Using PET-OMAD-S in UPET, I searched for the pressure that gives LiCu2Si (Heusler) a density of 6.340 g/cm³, within 0.040 g/cm³. I can give results for 0, 5, 10, 15 and 20 GPa only, since these are the settings at which runs are possible.

I start at 0 GPa, which gives 5.873 g/cm³. Because pressure raises the density and the current value is too low, the next setting to try is 5 GPa. It gives 6.126 g/cm³.

A linear estimate from the last two runs puts the target near 9.2 GPa, so I run at 10 GPa, the closest available setting. It gives 6.348 g/cm³. It meets the target of 6.340 g/cm³ within the tolerance, so I made no further runs.